For NbRh3 (Cu3Au type), a density of 11.694 g/cm³ is targeted, with a tolerance of 0.030 g/cm³. The biaxial strain in the (111) plane is varied, and each setting is calculated with r2SCAN in the unnamed plane-wave code. The calculations are available only at the following settings: -3, -2, -1 and 0 %.

The search begins at 0 %, which gives 11.538 g/cm³. The last result was too low. The correction follows from the fact that stretching a crystal usually lowers its density. The next run was made at −2 %. This gave 11.882 g/cm³.

A linear estimate puts the target at roughly −0.9 %. The nearest setting, −1 %, gives 11.708 g/cm³. With this result, the target of 11.694 g/cm³ is met within the tolerance. The search is complete.